The question is at which pressure the density of InTlSe2 (I4/mcm) reaches 8.14 g/cm³, within 0.05 g/cm³. It is answered by PBEsol calculations in VASP. No settings other than 0, 1.5, 3, 4.5 and 6 GPa are accessible for the runs.

A starting run at 6 GPa yields 8.38 g/cm³.

Because pressure raises the density, a value that is too high indicates on which side the next setting should lie. The setting 4.5 GPa was taken and yielded 8.16 g/cm³. 8.16 g/cm³ at 4.5 GPa is within the tolerance, so the target is met.